Goal for Ba2ZrTiO6 (P4/mmm): find the strain along [110] under uniaxial stress at which its volume per atom reaches 13.660 Å³, within 0.008 Å³. We calculate this with rigid-ion Morse in LAMMPS. The available settings are limited to -3, -2, -1 and 0 %, and the answer must be sought among these.

The first run, at -3 %, gives 13.610 Å³. -1 % is the next setting to try, since the current value is too low and stretching a crystal usually gives it more volume. It comes out at 13.711 Å³. From a straight line through the two latest results, the target should be near -2.0 %. At -2 %, the closest option, the result is 13.660 Å³. Close enough to 13.660 Å³, so we're done.

Here are all the runs from above, in the order they were made:

| strain (%) | volume per atom (Å³) |
|---|---|
| -3 | 13.610 |
| -1 | 13.711 |
| -2 | 13.660 |